Share of Nb replaced by V required for a target lattice parameter a in Nb3Pt (Pm-3n)

This section determines the share of Nb replaced by V for which Nb3Pt (Pm-3n) has a lattice parameter a of 5.07 Å, with a tolerance of 0.02 Å. The calculations were done with VASP at the PBEsol level. Settings other than 0, 16.7, 66.7, 83.3 and 100 % cannot be run.

The first run, at 66.7 %, gives 4.89 Å. Too low. With a single point the direction is undetermined, so 83.3 % is tried next and gives 4.83 Å. A straight line through the last two runs reaches the target at about 17 %. The nearest available setting is 16.7 %, which gives 5.08 Å. This is within the tolerance, and the search ends.

The runs described above are listed below in the order in which they were performed.

```
share replaced (%)  a (Å)
66.7                 4.89
83.3                 4.83
16.7                 5.08
```